Minimum direct gap of TaVGeS6 (single layer) as a function of strain along the line at right angles to a shortest lattice vector under uniaxial stress

For TaVGeS6 (single layer), the minimum direct gap depends on the strain along the line at right angles to a shortest lattice vector under uniaxial stress. This search finds the strain along the line at right angles to a shortest lattice vector under uniaxial stress that gives a minimum direct gap of 0.258 eV, within 0.006 eV. The calculations are done with PBE in GPAW. Calculations are restricted to the settings 0, +1.5, +3 and +6 %.

The first run is at 0 %. It gives 0.379 eV. The first run used the setting at one end of the range, and its value is too high. Only settings on one side of it remain. The next run uses +3 %. It gives 0.296 eV.

The last step went in the right direction but not far enough. The next run goes further, to +6 %. It gives 0.261 eV. The result matches the target of 0.258 eV within the tolerance. No further runs are needed.